# Finding the thickness of a film with (111) faces at which SrF2 (fluorite) has a given mean nearest-neighbour distance

Find the thickness of a film with (111) faces for which the mean nearest-neighbour distance of SrF2 (fluorite) equals 2.4590 Å, within 0.0010 Å. The calculations use PBEsol and run in Quantum ESPRESSO. The allowed settings are 6.6, 9.9, 13.2 and 16.6 Å. We cannot run a calculation at any other setting.

At 13.2 Å, the first calculation gives 2.4751 Å. The value is above the target. We do not yet know the direction. A second run at 9.9 Å gives 2.4728 Å. We moved in the right direction but fell short. We go on to 6.6 Å. The result is 2.4584 Å. The target of 2.4590 Å is reached within the tolerance. The search ends after three runs.